At which share of As replaced by P does the band gap of AlInAs2 (P-4m2) reach 1.689 eV, within 0.060 eV? Calculations with GLLB-SC in GPAW answer this. All structures come from an earlier relaxation with PBEsol. We can run at 0, 25, 50, 75 and 100 %. No other settings are possible.

A run at 75 % comes first. It gives 2.429 eV.

This is too high. One run does not show which way to go. A second run at 100 % gives 2.668 eV.

The last step went the wrong way. The next run is at 50 %, on the other side. It gives 2.078 eV.

The last two runs, joined by a straight line, hit the target near 17 %. The closest available setting is 25 %, which gives 1.826 eV.

A straight line through the last two runs reaches the target at about 11 %. The nearest available setting is 0 %. It gives 1.512 eV.

Neither 0 % nor 25 % gives a result within the tolerance. Their results lie on either side of 1.689 eV. Of the two, 25 % comes closer, with 1.826 eV. A straight line through both results meets the target at about 14 %.